Among 12 crystals with the rock-salt structure, one is sought whose elastic constant C12 equals 41.59 GPa to within 3.00 GPa. Candidates are calculated in turn with PET-OMat-S, using UPET 0.3.1.

Previous calculations have established the volume per atom of all candidates. The values are collected in the table that follows.

```
candidate  volume per atom (Å³)
ScAs                      20.70
YO                        13.93
ZnTe                      24.19
ScBi                      27.54
ScSb                      25.59
InN                       13.09
ScTe                      25.63
YBi                       31.86
ScP                       18.83
ScN                       11.53
LaAs                      29.73
ZrO                       12.20
```

Earlier results for crystals with the rock-salt structure show that those with a larger volume per atom mostly have a lower elastic constant C12. This guides the choice of candidates. ZnTe is calculated first and gives 32.73 GPa. Since the value is too low, ScAs is calculated next, its volume per atom (20.70 Å³) being smaller. The result is 30.75 GPa. The result for ScAs moved away from the target, contrary to the rule of thumb. The volume per atom is therefore not the only factor, and the search continues. As the result falls short of the target, the next candidate should have a smaller volume per atom. ScP, with 18.83 Å³, gives 33.14 GPa. Drawing a straight line through the last two points, one expects the target at a volume per atom of roughly 12.22 Å³. ZrO, with 12.20 Å³, lies nearest to this and yields 81.99 GPa. This is too high, so a crystal with a larger volume per atom is taken next: YO, whose volume per atom is 13.93 Å³. It gives 42.91 GPa. This crystal is the one sought, and the search concludes after five runs.